**Screening crystals of space group P6_3mc that contain carbon for a wanted density**

Target: a density of 8.41 g/cm³, within 0.20 g/cm³, for one of 11 crystals of space group P6_3mc that contain carbon. Calculations are done one at a time with MACE-MPA-0 in MACE. Already available for all candidates is the mean atomic mass:

\begin{tabular}{lr}
\hline
candidate & mean atomic mass (u) \\
\hline
VGaC2 & 36.2 \\
RuWCN & 77.7 \\
CuCSN & 30.4 \\
NbCrAlC & 46.0 \\
HfTiMoC & 83.6 \\
Sc5C3N & 30.5 \\
SiC & 20.0 \\
WSiC2 & 59.0 \\
AlTlCO & 64.8 \\
GeSn2C & 80.5 \\
TiAlWC & 67.7 \\
\hline
\end{tabular}

Earlier results for crystals of space group P6_3mc that contain carbon show that those with a higher mean atomic mass mostly have a higher density. This guides the choice.

First candidate: NbCrAlC, with a density of 5.88 g/cm³. To bring the value up, AlTlCO is chosen (mean atomic mass 64.8 u, higher). Result: 7.81 g/cm³. The last two results, joined by a straight line, point to a mean atomic mass of about 70.6 u. Taking TiAlWC, at 67.7 u, gives 8.40 g/cm³. Close enough to 8.41 g/cm³, so this crystal is the answer. Stopped after three runs.